Among 14 films with (11-20) faces, one is sought whose surface energy equals 1.50 J/m² within 0.07 J/m². The candidates are calculated one after the other with PBE in VASP. The values of mean nearest-neighbour distance from earlier calculations are collected in the following table.

\begin{tabular}{lrrr}
\hline
candidate & crystal structure & film & mean nearest-neighbour distance (Å) \\
\hline
HfMoN2(11-20) & P-6m2 & 4.5 Å & 2.047 \\
MgZrO3(11-20) & R3c & 5.3 Å & 1.985 \\
MgCdTe2(11-20) & P3m1 & 9.3 Å & 2.782 \\
TaSiC2(11-20) & P3m1 & 4.8 Å & 1.895 \\
BP(11-20) & wurtzite & 4.8 Å & 1.903 \\
MnSb(11-20) & NiAs type & 6.1 Å & 2.710 \\
Al3Ga2As5(11-20) & R3m & 8.1 Å & 2.463 \\
CuScO2(11-20) & P6\_3/mmc & 4.9 Å & 1.894 \\
La2Se2S(11-20) & P-6m2 & 4.6 Å & 2.820 \\
HgSe(11-20) & wurtzite & 4.4 Å & 2.593 \\
PdRuSi4(11-20) & R-3m & 8.1 Å & 2.430 \\
Al2InP3(11-20) & P3m1 & 6.0 Å & 2.385 \\
Co2Pd(11-20) & CdI2 type & 3.9 Å & 2.404 \\
Mg4TeSe3(11-20) & R3m & 10.8 Å & 2.577 \\
\hline
\end{tabular}

The choice is guided by earlier results for films with (11-20) faces: where the mean nearest-neighbour distance is larger, the surface energy mostly takes a smaller value.

Starting with BP(11-20), the calculated surface energy is 1.70 J/m². As the value exceeds the target, the next candidate should have a larger mean nearest-neighbour distance. This is HfMoN2(11-20), at 2.047 Å, which gives 1.48 J/m². This crystal therefore satisfies the condition, and the search ends after two runs.